### Finding the pressure that gives ZnSnAs2 (I-42d) a chosen maximum zone-centre phonon frequency without LO shift

At what pressure does the maximum zone-centre phonon frequency without LO shift of ZnSnAs2 (I-42d) reach 263.38 cm⁻¹, to within 2.00 cm⁻¹? We answer this with PBE calculations in VASP. Calculations are available only at 0, 1.5, 3 and 6 GPa, so the answer has to be one of these settings.

The first run, at 0 GPa, gives 223.96 cm⁻¹. Too low at the outermost setting: the remaining candidates all lie on one side. Moving to 1.5 GPa, we obtain 234.84 cm⁻¹. The linear estimate from the last two runs is about 5.4 GPa. The nearest setting we can use is 6 GPa, giving 263.38 cm⁻¹. We have thus reached 263.38 cm⁻¹ within the tolerance, and the search finishes here.